# Tuning the in-plane stress of TaAgO3 (Fd-3m) by biaxial strain in the (110) plane

Problem: for TaAgO3 (Fd-3m), which biaxial strain in the (110) plane brings the in-plane stress to 3.0 GPa within 0.5 GPa? Each trial is a PBE calculation in the unnamed code. The available settings are limited to -2.4, -1.2, +1.2 and +2.4 %.

We begin at -1.2 % and obtain -2.7 GPa. The value is too low. We know that more stretching needs more tensile stress, so +2.4 % is the setting to try, and it yields 5.4 GPa. A linear estimate gives about +1.3 %. The nearest setting that can be run is +1.2 %. It gives 2.7 GPa. This lies within the tolerance, so the search ends after three runs.